## Crystals that contain caesium and their Young's moduli: finding a match

Let's find which of 15 crystals that contain caesium reaches a Young's modulus of 39.1 GPa, within 2.0 GPa. The Young's modulus of each candidate comes from MACE-MPA-0 in MACE 0.3.16, one at a time. So before starting, here is the mean nearest-neighbour distance of each candidate, as found in earlier calculations.

```
candidate                   mean nearest-neighbour distance (Å)
Cs2Cd3SeN2 (P6/mmm)                                        2.62
CsLuTi2O6 (P4/mmm)                                         2.10
Cs2PtH6 (Fm-3m)                                            2.01
Cs3RbPb4Br12 (Pm)                                          3.15
CsSnBr3 (cubic perovskite)                                 3.19
CsScWMoO8 (P3m1)                                           1.96
Cs4VInP4 (I222)                                            2.82
CsNbO3 (P4mm)                                              2.16
CsTlIBr2 (P4/mmm)                                          3.24
CsCrS2 (R-3m)                                              2.69
CsNaCd8Sb6 (Pmmm)                                          3.06
CsErSe4 (P4/nbm)                                           2.75
Cs2KScH6 (Fm-3m)                                           2.34
Cs2NaLaCl6 (P4/mmm)                                        3.01
CsKTl2O2 (P-1)                                             2.51
```

We can lean on what is known for crystals that contain caesium. There, those with a larger mean nearest-neighbour distance have mostly shown a lower Young's modulus, and this guides the choice. We start with Cs2PtH6, and its Young's modulus comes out at 20.8 GPa. The value is below the target, so we move to CsScWMoO8, with its smaller mean nearest-neighbour distance of 1.96 Å. It gives 39.2 GPa. The result for CsScWMoO8 is 39.2 GPa, which meets the target after two runs altogether.